Out of 8 point defects in crystals that contain oxygen, the search looks for one with a change in volume per atom of 2.470 % ± 0.200 %. Each candidate is calculated in turn with PBE+D3 in SIESTA. Values of distance to the site's neighbours from earlier calculations are available for all candidates and are shown here.

| candidate | crystal structure | defect | mean distance to neighbours (Å) |
|---|---|---|---|
| ZnO | wurtzite | 6.25% Al | 1.821 |
| GeO2 | P3_221 | 16.7% Al | 1.779 |
| CdO | rock salt | F-doped, cell of 32 atoms | 2.470 |
| SiO2 | P6_322 | Sn-doped, cell of 36 atoms | 1.967 |
| MgZn5O6 | P3m1 | 16.7% N | 2.043 |
| SnSiO4 | Cmmm | Bi-doped, cell of 24 atoms | 2.197 |
| MgZn2CdO4 | R3m | 6.25% P | 2.383 |
| MgZn4O5 | I-4m2 | 10% Cl | 2.425 |

In earlier results for point defects in crystals that contain oxygen, the change in volume per atom was mostly larger when the distance to the site's neighbours was larger. This tendency is used to select among the candidates.

1. The first calculation, for GeO2 with 16.7% Al, yields -0.031 %.
2. Too low, so the search moves to a larger distance to the site's neighbours. Sn-doped SiO2, with 1.967 Å, gives 2.455 %.

This crystal is the one that was sought, and the search ends here.